We determine the biaxial strain in the (001) plane at which the density of MgHg3Ge2Se8 (C2) reaches 5.889 g/cm³ within 0.010 g/cm³, using PBE calculations in GPAW. Calculations are available only at the following settings: -0.8, 0, +0.8 and +1.6 %.

Starting at 0 %, the calculation returns 5.960 g/cm³. The current value is too high. Since stretching a crystal usually lowers its density, the next run uses +0.8 % and gives 5.885 g/cm³. The target of 5.889 g/cm³ is thus reached within tolerance after two runs. The interpolated setting for exactly 5.889 g/cm³ is about +0.757 %.